We wish to know the pressure at which the Drude plasma energy of MoP (WC type) comes to 5.57 eV, give or take 0.01 eV. Calculations with PBEsol, carried out in GPAW 26.7.0, will settle the question. Only the settings 0, 1.5, 3 and 4.5 GPa can be computed. Intermediate values are not available.

The first run, at 4.5 GPa, gives 5.63 eV. The opening run, at an extreme setting, gave too high a value. That leaves settings on a single side. Next is 1.5 GPa, with a result of 5.56 eV.

The value is now close enough to 5.57 eV, and no further runs are needed. Interpolated between the runs, the setting for exactly 5.57 eV comes out at about 1.93 GPa.